Target: a maximum zone-centre phonon frequency without LO shift of 271.50 cm⁻¹ for Ge (diamond), within 1.00 cm⁻¹. Setting varied: biaxial strain in the (110) plane. Method: WC in GPAW 26.7.0. For this question, the choice is limited to -1.5, 0, +1.5 and +3 %, since those are the only settings at which runs are possible.

Starting at 0 %, we obtain 287.94 cm⁻¹. That is too high, and a single run does not tell us which way to move. A second run at -1.5 % gives 294.57 cm⁻¹. From a linear estimate through the last two points, the target should be reached at roughly +3.7 %. Running at the nearest setting, +3 %, gives 271.99 cm⁻¹. That meets the target within the tolerance, which ends the search after three runs.